Which of 13 crystals that contain zirconium had a density of 6.666 g/cm³, within 0.300 g/cm³? To find out, we calculated the density of one candidate at a time, using PBEsol in GPAW. For every candidate, the mean atomic mass was known in advance. It is given in the table below.

| candidate | mean atomic mass (u) |
|---|---|
| ZrV3Rh12 (Im-3m) | 92.44 |
| Zr3Cu2Pd2Si2 (Amm2) | 74.42 |
| ZrVSnC (P3m1) | 68.22 |
| Zr3CN (R-3) | 59.94 |
| ZrSi3Ge3C (Pmm2) | 50.67 |
| ZrHfSnSe6 (P3m1) | 95.81 |
| Zr3HfSi2Ge2 (Pm) | 81.70 |
| Zr3Hf (P-6m2) | 113.04 |
| ZrSi5Ge6 (C2) | 55.62 |
| Ba2ZrSnS6 (P4/mmm) | 67.70 |
| Zr2TlC (P6_3/mmc) | 99.71 |
| ZrTiSe4 (P4/mmm) | 75.83 |
| ZrTa2C3 (P-3m1) | 81.53 |

Among crystals that contain zirconium, a higher mean atomic mass had mostly gone together with a higher density in earlier results. This pattern helped us decide which candidate to try. We started with ZrV3Rh12. Its density was 11.150 g/cm³. We were above the target. Following the rule of thumb, we tried Zr3CN, whose mean atomic mass of 59.94 u is lower. The result was 6.855 g/cm³. This was the crystal we had been looking for, so the search stopped here.